# Determination of the pressure that yields a target change in volume per atom in K2ZrWO6 (P4/mmm)

At which pressure does the change in volume per atom of K2ZrWO6 (P4/mmm) attain −1.6 %, within a tolerance of 0.2 %? This question is addressed by r2SCAN calculations in VASP 6.6.1. In the present work, only the settings 3, 6, 9 and 12 GPa were accessible to calculation.

The search starts at 6 GPa and returns −3.3 %. The result falls short of the target. As the direction of the dependence is not yet known, a further run at 3 GPa is performed, yielding −1.7 %. With this result inside the tolerance, the search is complete after two runs in total.